Finding the right biaxial strain in the (001) plane for a chosen band gap in CdGeH2O4 (Pm)

For CdGeH2O4 (Pm), the aim is a band gap of 1.434 eV, within 0.004 eV. The question is what biaxial strain in the (001) plane gets there, and PBEsol calculations in VASP answer it. Here the choice is restricted: a run can be set up at -3, -2, -1 and 0 %, but nowhere else.

The search opens at -1 %, with a result of 1.381 eV.
That is too low, and one run does not show which way to go, so a second run is made at 0 %. It gives 1.351 eV.
By a linear estimate from the last two runs, the target lies near -2.8 %. The run at -3 %, the nearest setting available, gives 1.433 eV.
That meets the target within the tolerance, so no further runs are needed.